Sought is the biaxial strain in the (001) plane at which SiGe5 (Imm2) has a volume per atom of 22.306 Å³, within 0.020 Å³. Calculations with Tersoff in LAMMPS are used. Calculations can be carried out only at -0.5, 0, +0.5 and +1 %.

Starting at 0 %, the result is 22.162 Å³.

It is known that stretching a crystal usually gives it more volume. With the current value too low, +0.5 % was therefore chosen next, and 22.306 Å³ was obtained. This result lies within the tolerance of the target value, so no further runs were made.